Screening crystals of space group Cm for a set minimum direct gap

The task is to find, among 12 crystals of space group Cm, a crystal with a minimum direct gap of 1.173 eV give or take 0.070 eV. We work through the candidates one by one, using r2SCAN in VASP. The atomic positions and cell shapes were relaxed in advance, using PBE+D3(BJ). The mean atomic mass of the candidates is already available and is listed here.

```
candidate     mean atomic mass (u)
Sb4Te3S3                        97
AsPN2Cl4                        34
AlB3PN3                         17
Bi3SbTe5Se                     147
VInN2Cl2                        44
In2Bi2Te3Se3                   127
WMoO4                           57
AlB2PN2                         18
W2SeS3                          90
HfPtSe3S                       107
WMoSe2S2                        84
ZrSnSe3S                        80
```

We can use what earlier results tell us about crystals of space group Cm. In these, the ones with a higher mean atomic mass mostly have a smaller minimum direct gap, and this steers the search.

The search opens with AlB3PN3, whose calculated minimum direct gap is 1.713 eV.

The value lies above the target, so we turn to VInN2Cl2, whose mean atomic mass of 44 u is higher. It comes out at 1.680 eV.

The result is above the target. We therefore move to a higher mean atomic mass and try WMoO4 (57 u), which gives 1.521 eV.

A linear estimate from the last two results suggests a mean atomic mass of roughly 85 u. WMoSe2S2, with 84 u, is the nearest candidate left, and its result is 1.519 eV.

That is too high, so next we take a crystal with a higher mean atomic mass: HfPtSe3S, whose mean atomic mass is 107 u. It gives 1.136 eV.

So this crystal is the one we were searching for, and we can stop here.